**Finding the strain along [001] under uniaxial stress that gives LaCo2B2 (I4/mmm) the wanted density**

Goal: a density of 7.042 g/cm³ for LaCo2B2 (I4/mmm), within 0.004 g/cm³, by tuning the strain along [001] under uniaxial stress. Calculations: CHGNet 0.3.0 in the chgnet package. For this, I am restricted to runs at 0, +1, +2 and +3 %.

First setting tried: +2 %. Result: 7.063 g/cm³. The current value is too high, and stretching a crystal usually lowers its density. That points me to +3 %, which came out at 7.042 g/cm³. Good enough: the result is within tolerance, and I made two runs in total.